I want the Debye temperature of CdHg3Te3S (Pmm2) to come to 154.34 K, within 3.00 K, and I search for the share of Hg replaced by Mg that achieves this with PBE calculations in VASP. You can choose among 0, 33.3, 66.7 and 100 %, since these are the settings at which runs can be done.

Starting at 0 %, I obtain 141.83 K. Too low on the first run, at a setting that cannot be pushed further: so the remaining candidates all lie on one side. The next run uses 66.7 % and gives 173.50 K. A straight line through the last two runs reaches the target at about 26 %. The nearest setting available is 33.3 %, and it gives 154.36 K. This is within the tolerance of the target, so I stop here after three runs.